# Crystals of space group C2/m that contain phosphorus and their densities: finding a match

The question is which of 10 crystals of space group C2/m that contain phosphorus has a density of 5.463 g/cm³, within 0.200 g/cm³. We calculate the density with PBEsol in GPAW, one candidate at a time.

The table gives the mean atomic mass for each candidate, which we have already.

| candidate | mean atomic mass (u) |
|---|---|
| Au4PIO4 | 101 |
| Bi4PClO4 | 97 |
| Au2P3 | 97 |
| VP2 | 38 |
| Bi4PIO4 | 106 |
| YSc3In2P5N | 52 |
| BaSrCd4P4 | 80 |
| CdAuP3 | 80 |
| K4AgAuP2 | 65 |
| YSc3In2P2N4 | 48 |

Among crystals of space group C2/m that contain phosphorus, a higher mean atomic mass has mostly gone with a higher density in earlier results, so we can use the mean atomic mass as a guide.

Let's begin with Bi4PClO4. Its density is 8.815 g/cm³. Since that's too high, we look for a lower mean atomic mass. For K4AgAuP2 the mean atomic mass is 65 u, and the result is 3.994 g/cm³. The result is below the target, so we pick a crystal with a higher mean atomic mass, namely BaSrCd4P4 at 80 u, and get 5.530 g/cm³. That meets the target of 5.463 g/cm³ within the tolerance, so this crystal is the answer. The search took three runs.